We look for a maximum zone-centre phonon frequency without LO shift of 282 cm⁻¹, within 20 cm⁻¹, among 14 crystals of space group R-3m. The maximum zone-centre phonon frequency without LO shift is calculated with SevenNet-0 in SevenNet, one candidate at a time.

Each candidate comes with a known mean atomic mass, listed here:

| candidate | mean atomic mass (u) |
|---|---|
| Ba2IN | 103.89 |
| InSb | 118.29 |
| Ge3Sn3N8 | 49.01 |
| RbTaN2 | 73.61 |
| Ga5Co2Ru3 | 76.97 |
| CuPt | 129.31 |
| Sr3Ta2O8 | 57.90 |
| CaLi4CdGe2 | 40.69 |
| ScHfC2 | 61.87 |
| HfVO4 | 48.90 |
| MgHgS2 | 72.25 |
| CuSbSe2 | 85.81 |
| Ti3Nb2N5 | 39.94 |
| CoCu | 61.24 |

We can lean on earlier results for crystals of space group R-3m. In those, crystals with a higher mean atomic mass mostly had a lower maximum zone-centre phonon frequency without LO shift. The choice follows this trend.

The first candidate is CaLi4CdGe2. Its maximum zone-centre phonon frequency without LO shift comes out as 358 cm⁻¹. That is too high. So next we pick a crystal with a higher mean atomic mass: Ge3Sn3N8, at 49.01 u. It gives 738 cm⁻¹. The result for Ge3Sn3N8 moved away from the target. That goes against the rule of thumb. So the mean atomic mass is not all that counts. The search goes on. We are above the target. So we look for a higher mean atomic mass. Ba2IN, at 103.89 u, gives 285 cm⁻¹. It meets the target within the tolerance. We have found our crystal.